### Looking through crystals of space group P3m1 that contain sulfur for a given density

The question is which of 9 crystals of space group P3m1 that contain sulfur reaches a density of 4.98 g/cm³ within 0.05 g/cm³. Each candidate gets its own LDA calculation in CP2K. For each candidate the table gives the known mean atomic mass.

```
candidate,mean atomic mass (u)
In4Se3S,91
GaIn2Se2S2,74
Al2SeS,41
GaIn3Se3S,85
Zn3HgSeS3,71
Sn2TeSeS2,85
Zn2SeS,60
Mo2TeS3,69
CdPb2SeS2,112
```

I rely on a trend seen in earlier results for crystals of space group P3m1 that contain sulfur: those with a higher mean atomic mass mostly have a higher density.

For GaIn3Se3S, the first candidate, I get 5.42 g/cm³. The result is too high. Next is Zn3HgSeS3, whose mean atomic mass is lower at 71 u, and it gives 5.69 g/cm³. The rule of thumb fails for Zn3HgSeS3: the result moved away from the target. Clearly the mean atomic mass is not all that matters. I keep searching. To bring the value down I go to a lower mean atomic mass: Zn2SeS at 60 u gives 4.96 g/cm³. The result is close enough to 4.98 g/cm³, which makes this the crystal I was after.